# Searching crystals of space group P4mm for a target longitudinal speed of sound

We search 10 crystals of space group P4mm for a longitudinal speed of sound of 5.312 km/s within 0.100 km/s, running MACE-MPA-0 in MACE for one candidate after another.

For each candidate, the volume per atom is already known from previous calculations:

```json
[
  {"candidate": "TiTaNb2", "volume per atom (Å³)": 17.954},
  {"candidate": "Sr2Pd4SbAs2P", "volume per atom (Å³)": 20.686},
  {"candidate": "Ni2PdPt", "volume per atom (Å³)": 13.371},
  {"candidate": "Al3NiIrRu", "volume per atom (Å³)": 13.133},
  {"candidate": "TiCr2WC2", "volume per atom (Å³)": 10.837},
  {"candidate": "SrNbRu2Si2", "volume per atom (Å³)": 19.870},
  {"candidate": "SrTaRu2Si2", "volume per atom (Å³)": 19.779},
  {"candidate": "MnFeCo3Ni3", "volume per atom (Å³)": 11.283},
  {"candidate": "ZrTi2NbN4", "volume per atom (Å³)": 10.728},
  {"candidate": "TaCo3Ru3W", "volume per atom (Å³)": 13.444}
]
```

For crystals of space group P4mm, earlier results link a larger volume per atom to a lower longitudinal speed of sound in most cases. This trend guides which candidate is tried next.

We start with Al3NiIrRu. Its longitudinal speed of sound comes out as 6.117 km/s. Since the value is too high, we choose TaCo3Ru3W, whose volume per atom is larger at 13.444 Å³. The result is 5.838 km/s. Above the target, so the search turns to a larger volume per atom. TiTaNb2, at 17.954 Å³, yields 3.970 km/s. Status: no hit. The results collected so far and the search rule narrow the volume per atom of the wanted crystal to between 13.444 Å³ and 17.954 Å³. None of the candidates not yet run lies inside this window. The closest value was 5.838 km/s, for TaCo3Ru3W.